Target: a volume per atom of 19.607 Å³ for MgSe (rock salt), within 0.020 Å³, set by strain along [111] under uniaxial stress. Runs use OFR2 in VASP. The accessible settings are limited to -4.5, -3, -1.5 and 0 %.

First run: 0 %, with 19.917 Å³. With the value too high and given that stretching a crystal usually gives it more volume, the next run uses -3 %. It gives 19.604 Å³. The result is within the tolerance, so the search stops here, after two runs. Exactly 19.607 Å³ lies at about -2.97 %, by interpolation between runs.